## Finding the biaxial strain in the (001) plane at which Cd2PbF6 (I4/mmm) reaches a target mean nearest-neighbour distance

For Cd2PbF6 (I4/mmm), we searched for the biaxial strain in the (001) plane yielding a mean nearest-neighbour distance of 2.383 Å within 0.003 Å, with each run calculated at the PET-MAD-S 1.6 level in UPET 0.3.1. Runs can be carried out only at -1.5, 0, +1.5 and +3 %, with no intermediate settings.

At 0 %, the initial run returns 2.376 Å. With the current value too low, the choice of the next setting follows from the fact that stretching a crystal usually moves its atoms apart. Accordingly, +3 % is calculated next and yields 2.410 Å.

Since the target falls between the values at 0 % and +3 %, we chose +1.5 %, which lies in between, and obtained 2.393 Å. Neither 0 % nor +1.5 %, which are adjacent among the available settings, brings the result within the tolerance, even though the target of 2.383 Å lies between their results. The closest is 0 %, with 2.376 Å. On a straight line between the two results, the target would be reached at about +0.6 %.